## Searching crystals of space group P2_1/c for a wanted band gap

Here is the question. Which of these 11 crystals of space group P2_1/c has a band gap of 2.18 eV, within 0.20 eV? We calculate the band gap one candidate at a time, with rVV10 in the unnamed plane-wave code.

From earlier calculations, we already know the mean nearest-neighbour distance of each candidate. Here they are.

| candidate | mean nearest-neighbour distance (Å) |
|---|---|
| GeSnTe3 | 2.74 |
| ZnSi2H6 | 1.60 |
| SiS2 | 2.15 |
| H3CI | 1.31 |
| C5Br4 | 1.63 |
| H3CBr | 1.27 |
| H3CCl | 1.24 |
| H3C8NOF2 | 1.23 |
| C5Cl4 | 1.55 |
| H3CF | 1.16 |
| CaH6C2 | 1.25 |

Here is a rule of thumb for crystals of space group P2_1/c. When the mean nearest-neighbour distance is larger, the band gap is mostly smaller. Earlier results support this, and we use it to choose.

The first candidate is H3CBr. Its band gap comes out at 4.03 eV.

The value is above the target. Next comes a crystal with a larger mean nearest-neighbour distance: C5Br4, at 1.63 Å. Its result is 1.73 eV.

A linear estimate from the last two points says the mean nearest-neighbour distance should be about 1.56 Å. The closest remaining candidate is C5Cl4, with 1.55 Å. Its result is 2.07 eV.

That is close enough to the target. This crystal is the one, and it took three runs to find.